Searching point defects in crystals that contain tungsten for one with a wanted substitution energy

Here is how I searched the 12 point defects in crystals that contain tungsten for one with a substitution energy of 4.614 eV, to within 0.200 eV. Each substitution energy was calculated separately with PBE+D3(BJ) in VASP. For each candidate, the change in volume per atom is known from earlier calculations. Here they are:

\begin{tabular}{lrrr}
\hline
candidate & crystal structure & defect & change in volume (\%) \\
\hline
WMoSe2S2 & P3m1 & I-doped, cell of 24 atoms & 1.72 \\
NbW3Se8 & Pmm2 & Bi-doped, cell of 24 atoms & 4.89 \\
WMoS4 & R3m & P-doped, +1\% biaxial strain in the (0001) plane, cell of 24 atoms & -2.03 \\
TaWSe4 & P-6m2 & S-doped, cell of 24 atoms & -0.71 \\
W2Mo2SeS7 & P3m1 & Te-doped, cell of 48 atoms & 1.54 \\
NbWSeS3 & P3m1 & Mo-doped, cell of 24 atoms & -1.12 \\
W4SeS7 & Cm & P-doped, cell of 24 atoms & -0.79 \\
WMoSe3S & P3m1 & In-doped, cell of 24 atoms & 3.38 \\
W2SeS3 & Pmm2 & Re-doped, cell of 24 atoms & -0.28 \\
VWSe2S2 & P-6m2 & P-doped, cell of 24 atoms & -1.20 \\
NbWSe2S2 & P3m1 & Bi-doped, cell of 24 atoms & 5.31 \\
W3MoSe2S6 & Pm & Br-doped, cell of 24 atoms & 1.43 \\
\hline
\end{tabular}

Since earlier results for point defects in crystals that contain tungsten show that a larger change in volume per atom mostly comes with a higher substitution energy, I let this guide the choice.

For Te-doped W2Mo2SeS7, the first one I calculated, the result was 1.514 eV.

The value fell short, so I went on to Bi-doped NbWSe2S2, whose change in volume per atom of 5.31 % is larger. It came out at 4.613 eV.

This is therefore the crystal the search was meant to find, reached after two runs.